## Density of Si5C3 (P-43m) as a function of biaxial strain in the (001) plane

This search finds the biaxial strain in the (001) plane that brings the density of Si5C3 (P-43m) to 2.83 g/cm³, with a tolerance of 0.01 g/cm³. All runs were done with PET-OMat-S in UPET. Only the settings -3, -1.5, 0, +1.5 and +3 % can be used here, so any value in between has to be judged from these runs.

The first run, at 0 %, gives 2.88 g/cm³. At this point the result is too high. It is known that stretching a crystal usually lowers its density. Following that, the next run uses +3 %, and the value there is 2.78 g/cm³. Drawing a straight line through the last two results, the target falls at about +1.5 %. The nearest setting we can use is +1.5 %. It gives 2.83 g/cm³. That result is close enough to the target, and the search ends.